## Which of the films with (100) faces reaches the target electron affinity

Using PBE+D3 in VASP, we calculate the electron affinity of 8 films with (100) faces one by one until one reaches 4.58 eV within 0.03 eV. The structures come from a prior relaxation with r2SCAN. Earlier calculations give the band gap of each candidate, as the table lists.

| candidate | crystal structure | film | band gap (eV) |
|---|---|---|---|
| MgCdHg3S5(100) | Imm2 | 8.3 Å | 1.165 |
| Al2GaSbAs2(100) | I-4m2 | 8.4 Å | 0.816 |
| KAgSb2S4(100) | C2 | 13.6 Å | 1.501 |
| ZnCd2Se2S(100) | I-4m2 | 10.5 Å | 1.413 |
| Al4GaSb5(100) | Imm2 | 8.7 Å | 0.754 |
| KAg2AsO4(100) | I-42m | 14.7 Å | 0.517 |
| AlIn2SbAs2(100) | Imm2 | 4.4 Å | 1.355 |
| GaB2As3(100) | Imm2 | 7.2 Å | 0.451 |

The search draws on earlier results for films with (100) faces, in which the electron affinity is mostly smaller where the band gap is larger.

We begin with Al2GaSbAs2(100), which gives 4.04 eV. The value falls short, so we move to GaB2As3(100), with a smaller band gap of 0.451 eV. It returns 4.57 eV. It is the crystal the search is after, so no further candidate is checked.